Tuning the density of states near the Fermi level of Hf4ZnAu (C2/m) by share of Hf replaced by Ti

We look for the share of Hf replaced by Ti that brings the density of states near the Fermi level of Hf4ZnAu (C2/m) to 0.643 states/eV per atom, to within 0.008 states/eV per atom, calculating with PBEsol in Quantum ESPRESSO. The settings available for the runs were 0, 25, 50, 75 and 100 %, and no others.

We start at 100 %, which gives 0.756 states/eV per atom. With the first run at an extreme setting and its value too high, every remaining setting lies on one side of it. Of these, we take 50 % next, and it gives 0.711 states/eV per atom. The direction was right, the step too small. At 25 %, further on, the result is 0.645 states/eV per atom. The result is within the tolerance, so the search is complete after three runs in total.